Search among crystals of space group Pm for a crystal with a set band gap

It is to be found which of 14 crystals of space group Pm reaches a band gap of 2.90 eV to within 0.10 eV. For this, PBE calculations in SIESTA are run on one candidate at a time. Relaxation of the crystal structures was carried out earlier with LDA.

The mean atomic mass of each candidate is already known and is listed below.

```
candidate    mean atomic mass (u)
FeCoPt2B4                    68.5
Na2H2SeO                     23.8
TiSi8SnC10                   25.6
Zn5CdHg2S8                   68.6
Zn5Hg3S8                     74.1
Ta3NbO10                     56.8
Zn5CdHg2Te8                 116.3
Si5GeN8                      23.2
HfSi2N4                      41.5
ZrSi5N8                      24.6
NiPt7Si6Ge2                 108.6
Zn5CdHg2Se8                  92.0
HfSi5N8                      30.8
Si5PbN8                      32.8
```

For crystals of space group Pm, it is known from earlier results that a higher mean atomic mass mostly goes with a smaller band gap. Candidates are chosen with this in mind.

A first calculation was made for Zn5CdHg2Te8, giving 0.83 eV. Since the result was too low, Ta3NbO10 was chosen next for its lower mean atomic mass of 56.8 u. A value of 2.80 eV was obtained. This crystal is therefore taken to be the one sought, and the search is concluded after two runs.